Target density in crystals of three elements

The aim is to find which of 14 crystals of three elements has a density of 13.314 g/cm³, within 0.300 g/cm³. The density is calculated for one candidate at a time with PBE in GPAW.

The candidates and their known mean atomic mass are as follows.

```
candidate          structure  mean atomic mass (u)
Si3Ge3N8                Imm2                    30
Na2CrO2                 Immm                    26
AlCu2Ag                P-6m2                    65
CsSnF3      cubic perovskite                    62
Li2CuS2                  I-4                    28
NbMo2Si6                C222                    50
Si2GeSn                  R3m                    62
CoPdGe2                 P2_1                    78
Ga4AsP3                P-43m                    56
GaIn3P4                P-43m                    67
Ta10Si3Ge3              Fmm2                   132
CoRu3Mo2                  Cm                    92
Mn3HgTe4               P-3m1                   109
TiNbGe2                 Pmm2                    72
```

For crystals of three elements, earlier results link a higher mean atomic mass with a higher density in most cases. Candidates are picked on that basis.

For the first candidate, CoRu3Mo2, the density comes out as 11.035 g/cm³. Below target. Next is Mn3HgTe4, chosen for its higher mean atomic mass (109 u), with the result 6.910 g/cm³. Against the trend, Mn3HgTe4 moves the result away from the target. The search continues, with mean atomic mass treated as a guide rather than a rule. Since the value is below the target, a crystal with a higher mean atomic mass is chosen next. This is Ta10Si3Ge3 (132 u), which gives 13.325 g/cm³. The value falls inside the tolerance. This is the crystal the search was for.